In this section, 10 crystals of space group I4/mmm were searched for one with a volume per atom of 15.7 Å³ to within 0.3 Å³. The runs were made one after another with PBE in VASP. The mean atomic mass of each candidate was already known and is listed in the following table.

```
candidate  mean atomic mass (u)
Ni5Pd3                    76.59
Ti4Co4Sn7                 83.88
Li2PtH4                   30.43
Y2CuO4                    43.62
Sc3BN4                    25.21
YAu2                     160.95
Sc4Fe4Ge7                 60.77
Sc2AlN3                   26.49
Al2Ru                     51.68
Pd2Si                     80.31
```

Earlier results for crystals of space group I4/mmm had shown that those with a higher mean atomic mass mostly had a larger volume per atom, and this guided the choice. For Ni5Pd3, the first candidate, the volume per atom was 12.7 Å³. This was too low, so a crystal with a higher mean atomic mass was taken next: Ti4Co4Sn7, whose mean atomic mass was 83.88 u. It gave 17.5 Å³. This was too high, so a crystal with a lower mean atomic mass was taken next: Pd2Si, whose mean atomic mass was 80.31 u. It gave 15.7 Å³. This result met the target of 15.7 Å³ within the tolerance, so the crystal sought had been identified after three runs.